**Selection of a crystal by minimum optical phonon frequency among crystals of space group P3m1**

The task is to find which of 10 crystals of space group P3m1 has a minimum optical phonon frequency of 87.2 cm⁻¹, within 3.0 cm⁻¹. The minimum optical phonon frequency is calculated for one candidate at a time with PET-OMat-S in UPET.

Values of bulk modulus for each candidate, from earlier calculations, are listed below.

| candidate | bulk modulus (GPa) |
|---|---|
| V3Ga2WC2 | 175.30 |
| Zn4Cd4SeS7 | 57.32 |
| Ga3InAs2N2 | 73.40 |
| In6SbAs5 | 46.02 |
| Zn2HgTe2Se | 40.60 |
| MgCdSnS3 | 63.94 |
| TaWMoP3 | 212.34 |
| Ni5Pt3Si4 | 159.37 |
| MgCdTe2 | 34.77 |
| Mg5HgTeSe5 | 42.08 |

In earlier results for crystals of space group P3m1, bulk modulus and minimum optical phonon frequency mostly increase together. Candidates are chosen accordingly. The first candidate is TaWMoP3. Its minimum optical phonon frequency comes out as 120.5 cm⁻¹. Too high. Moving to a lower bulk modulus, the next run is Ni5Pt3Si4 (bulk modulus 159.37 GPa), with a result of 47.9 cm⁻¹. The linear estimate is a bulk modulus of about 188.04 GPa. Among the candidates not yet calculated, V3Ga2WC2 is closest with 175.30 GPa. It gives 85.7 cm⁻¹. The crystal therefore matches the target, and no further candidates are needed.